This search looked for a crystal among 10 crystals that contain oxygen with a band gap of 1.165 eV, within 0.200 eV. The band gap was computed one candidate at a time, with r2SCAN in VASP 6.6.1.

Before the search, the formation energy of each candidate was collected from earlier calculations:

```
candidate	structure	formation energy (eV/atom)
Mg2P2O7	C2/m	-2.831
LaHfNO2	Pmma	-3.099
K2HgO2	I4/mmm	-1.199
BaHfFe2O6	P4/mmm	-2.201
ZrSi4Ge2SnO16	Cm	-2.501
CsBe2BO3F2	R32	-3.069
MgCdO2	P4/nmm	-2.046
ZrHf2Pb3O9	P4/mmm	-2.787
ZrHfGe2O8	Amm2	-2.573
Na2La2Sn3O10	I4/mmm	-2.381
```

Among crystals that contain oxygen, a higher formation energy had mostly come with a smaller band gap in earlier results, so this trend was followed when picking candidates.

The first candidate was Na2La2Sn3O10, with a calculated band gap of 2.537 eV. Because the result was too high, the search turned to a higher formation energy. MgCdO2, with a formation energy of -2.046 eV/atom, gave 1.288 eV. This matched the target of 1.165 eV, and the search was stopped.